This section looks for the pressure that gives In2SeS (P6_3mc) a density of 5.158 g/cm³, allowing a tolerance of 0.030 g/cm³. The calculations were carried out with PET-OMat-S+D3(BJ) in UPET 0.3.1. For this part of the report, the only settings that could be modelled were 0, 1, 2 and 4 GPa.

The search began with a run at 4 GPa, giving 5.594 g/cm³. It is known that pressure raises the density. As the result up to this point was too high, this pointed towards 1 GPa, which gave 5.229 g/cm³.

A linear estimate based on the last two runs gives about 0.4 GPa. The nearest available setting is 0 GPa, and there the result is 5.068 g/cm³. Although 5.158 g/cm³ falls between the results for the adjacent settings 0 GPa and 1 GPa, neither result is within the tolerance, so no suitable setting was found. The best available is 1 GPa, which gives 5.229 g/cm³. A linear estimate between the two places the target at about 0.6 GPa.